Selecting among crystals that contain zinc by elastic constant C33

Among 11 crystals that contain zinc, the task is to find one with an elastic constant C33 of 91.59 GPa, within 9.00 GPa. The elastic constant C33 is calculated with PBEsol in VASP, one candidate at a time. The table below lists the formation energy of every candidate, taken from earlier calculations.

```
candidate          formation energy (eV/atom)
CaZn2O3 (P3m1)                        -1.8836
MgZn3O4 (P4/mmm)                      -1.7432
Zn3CdO4 (R-3m)                        -1.2779
Sr2ZnP2 (I4/mmm)                      -0.8372
KLiZnTe2 (I-4m2)                      -0.8234
Na2Zn2SiSe (P4mm)                     -0.3340
SrZn2As2 (P-3m1)                      -0.6530
MgZn2BeTe4 (P3m1)                     -0.4433
Mg3Zn2O5 (R-3m)                       -2.2475
MgZnCd2Te4 (P3m1)                     -0.4742
CaZnC2O6 (R-3)                        -1.9309
```

Earlier results for crystals that contain zinc show that those with a higher formation energy mostly have a lower elastic constant C33. This guides the choice of candidates.

First, KLiZnTe2 is calculated, giving 39.43 GPa. The result is below the target. We therefore move to a crystal with a lower formation energy, namely Zn3CdO4 (-1.2779 eV/atom), which gives 278.34 GPa. From the last two results, a straight line reaches the target at a formation energy of roughly -0.9226 eV/atom. The remaining candidate closest to this is Sr2ZnP2, at -0.8372 eV/atom, and it gives 95.88 GPa. This crystal meets the requirement, and the search ends here.